**Worked exercise: searching crystals of space group Cm for a given minimum direct gap**

There are 10 candidates, all of them crystals of space group Cm. We want one with a minimum direct gap of 1.052 eV, accurate to 0.090 eV. The calculations use PBE, run in VASP.

Before starting, we collect the mean nearest-neighbour distance of each candidate. These results come from earlier calculations and appear in the table below.

```
candidate    mean nearest-neighbour distance (Å)
AlGaIn3P5                                  2.439
Y2VGaO7                                    1.863
Y2Sc3Al3N8                                 2.079
Sc2TiSiO7                                  1.790
Y2ScBN4                                    1.779
Al8SbP7                                    2.395
Hf2Pt2SeS7                                 2.440
ZnCdPb4O6                                  2.185
Si9Ge                                      2.371
Ca2Mg4Bi3As                                2.902
```

Among crystals of space group Cm, a larger mean nearest-neighbour distance mostly goes with a smaller minimum direct gap. This is known from earlier results. It helps us choose the next candidate.

The search begins with Y2VGaO7, which gives 2.850 eV. That value is too high. A larger mean nearest-neighbour distance should help, so we try AlGaIn3P5 (2.439 Å). The result is 0.997 eV. That is close enough to 1.052 eV. This crystal is our answer.